For Na3SbSe4 (I-43m), we look for the biaxial strain in the (001) plane that gives a volume per atom of 26.442 Å³ within 0.030 Å³. Each run is a calculation with rSCAN in VASP 6.6.1. Only the settings 0, +0.5, +1 and +1.5 % can be used in the calculations.

We begin at 0 % and obtain 26.235 Å³. The value obtained so far is too low. Since stretching a crystal usually gives it more volume, the next run uses +0.5 %, which gives 26.259 Å³. Since the previous step did not go far enough, the search continues at +1 %, with the result 26.374 Å³. According to a straight line through the last two points, the target lies at roughly +1.30 %. At +1.5 %, the nearest available setting, the value is 26.538 Å³. No available setting meets the tolerance. The target of 26.442 Å³ falls between the results for the neighbouring settings +1 % and +1.5 %, and the closest result is that of +1 %, namely 26.374 Å³. Linear interpolation between the two places the target at about +1.21 %.

All of the runs discussed so far are collected in the following table, in the order of execution.

```
strain (%)  volume per atom (Å³)
0                         26.235
0.5                       26.259
1                         26.374
1.5                       26.538
```